### Choosing the strain along [11-20] under uniaxial stress that gives MgCdSeS (R3m) a wanted band gap

The question here is at which strain along [11-20] under uniaxial stress the band gap of MgCdSeS (R3m) reaches 1.535 eV, within 0.004 eV, and we answer it with PBEsol calculations in VASP. Now, runs can be done at 0, +0.75, +1.5 and +2.25 %, but not at any other setting.

First we try 0 %. That gives 1.588 eV. The first run lay at the limit of the available settings, and its value is too high. Of the settings left, +0.75 % is taken next. The result is 1.562 eV.

A straight line through the last two runs reaches the target at about +1.53 %. The nearest setting we can use is +1.5 %, and it gives 1.535 eV. That result is within the tolerance, and the search ends.

To keep track of everything, the table below collects every run described above, in the order it was made.

| strain (%) | band gap (eV) |
|---|---|
| 0 | 1.588 |
| 0.75 | 1.562 |
| 1.5 | 1.535 |